The aim is to find the biaxial strain in the (100) plane at which the minimum direct gap of BaSrZr2O6 (Amm2) reaches 3.345 eV, within 0.020 eV. This is determined by calculations with PBEsol in VASP. Calculations can be carried out only at the following settings: -3, -1.5, 0, +1.5 and +3 %.

At 0 %, the first run yields 3.488 eV. Since the value is too high and its dependence on the setting is not yet known, a further run is made at +3 %. It gives 3.732 eV. A straight line through the last two runs reaches the target at about -1.8 %. The nearest available setting, -1.5 %, gives 3.406 eV. Drawing a straight line through the two latest results gives about -2.3 % for the target. The run is made at -3 %, the nearest available setting, and yields 3.347 eV. This satisfies the tolerance. In total the search comprised four runs.

In order of execution, the runs were as follows.

```
strain (%)  minimum direct gap (eV)
0                             3.488
3                             3.732
-1.5                          3.406
-3                            3.347
```